The target is an elastic constant C44 of 15.9 GPa, with a tolerance of 3.0 GPa, and the candidates are 9 crystals of three elements. Their elastic constant C44 is calculated one by one with SevenNet-0 in SevenNet. The mean nearest-neighbour distance of each candidate, known from earlier calculations, is listed in the table below.

\begin{tabular}{lrr}
\hline
candidate & structure & mean nearest-neighbour distance (Å) \\
\hline
CaTa2O6 & Fm-3m & 2.075 \\
LiGa2Au & Heusler & 2.771 \\
Zr3HfS8 & P-4m2 & 2.587 \\
ZrTaSe2 & P-6m2 & 2.655 \\
Zr3GeO8 & R-3m & 2.133 \\
Zn2SeS & R3m & 2.392 \\
GaBi3O6 & R3 & 2.137 \\
V4GaTe8 & F-43m & 2.682 \\
Co6NiPt & P4/mmm & 2.489 \\
\hline
\end{tabular}

Earlier results suggest a useful rule for crystals of three elements: where the mean nearest-neighbour distance is larger, the elastic constant C44 is mostly lower. The search followed this rule in choosing candidates.

The search begins with LiGa2Au, for which the calculation gives 10.7 GPa.

The value falls short of the target, and the search therefore moves to a smaller mean nearest-neighbour distance. For V4GaTe8, with a mean nearest-neighbour distance of 2.682 Å, the result is 13.9 GPa.

Since this lies within the tolerance, the crystal in question is the one sought, and the search stops after two runs.